The aim is to find the share of Ga replaced by Al at which the lattice parameter b of Ga3InAs3N (Pmm2) reaches 7.7891 Å, to within 0.0030 Å. This is answered with PBE calculations in VASP. The set of permitted settings is limited to 0, 16.7, 50, 83.3 and 100 %, and any run must use one of these.

Run one is made at 83.3 % and gives 7.7977 Å. That is too high, but which way to go is not yet known from one run. A trial at 100 % gives 7.7887 Å. This is within tolerance of the target, so the search ends here. By interpolation between the calculated points, the value would equal 7.7891 Å at roughly 99.3 %.